We determine, with PET-MAD-S 1.6 calculations in UPET 0.3.1, the thickness of a film with (100) faces that brings the mean nearest-neighbour distance of MoSiGe (I4mm) to 2.5683 Å within 0.0030 Å. The available settings are limited to 4.9, 6.6, 8.2 and 9.8 Å.

A first calculation at 8.2 Å gives 2.5793 Å. Being above the target, this result alone does not show which way to move. A run at 4.9 Å gives 2.5163 Å. Since the results at 4.9 Å and 8.2 Å bracket the target, a run at 6.6 Å follows. It gives 2.5674 Å. This meets the target: 6.6 Å, with 2.5674 Å.

All runs from this section are summarized below in chronological order.

```
thickness (Å)  mean nearest-neighbour distance (Å)
8.2                                         2.5793
4.9                                         2.5163
6.6                                         2.5674
```